Target: a substitution energy of 7.40 eV, within 0.20 eV, among 14 chlorine-doped crystals that contain carbon. Calculations run one candidate at a time, with r2SCAN in VASP. Change in volume per atom of each candidate, from earlier calculations:

| candidate | crystal structure | defect | change in volume (%) |
|---|---|---|---|
| Zr3TiC4 | Pm-3m | Cl-doped, cell of 32 atoms | 2.476 |
| Nb2SnC | P6_3/mmc | Cl-doped, cell of 32 atoms | 2.252 |
| Zr2NbCN2 | Imm2 | Cl-doped, cell of 30 atoms | 3.478 |
| Zr2SnC | P6_3/mmc | Cl-doped, cell of 32 atoms | 1.615 |
| SiC | wurtzite | Cl-doped, cell of 36 atoms | 3.675 |
| Zr4CN3 | P2/m | Cl-doped, cell of 32 atoms | 3.046 |
| Ta3NbC4 | P-6m2 | Cl-doped, cell of 32 atoms | 3.655 |
| Zr2CN | R-3m | Cl-doped, cell of 32 atoms | 2.265 |
| Nb2CN | P-6m2 | Cl-doped, cell of 48 atoms | 1.456 |
| ZrHf2C3 | P-3m1 | Cl-doped, cell of 24 atoms | 3.054 |
| W2C | P-31m | Cl-doped, cell of 27 atoms | 4.204 |
| Ti4CN3 | R-3m | Cl-doped, cell of 32 atoms | 3.256 |
| ZrTiCN | P4mm | Cl-doped, cell of 32 atoms | 2.752 |
| TiWC2 | R-3m | Cl-doped, cell of 52 atoms | 2.733 |

Guide for the choice: in earlier results for chlorine-doped crystals that contain carbon, change in volume per atom and substitution energy mostly rise together, a larger change in volume per atom with a higher substitution energy. A first calculation for Cl-doped Nb2SnC gives 3.46 eV. That is below the target, so the next candidate should have a larger change in volume per atom: Cl-doped SiC, whose change in volume per atom is 3.675 %. It gives 7.50 eV. Close enough to 7.40 eV, so this crystal is the one looked for.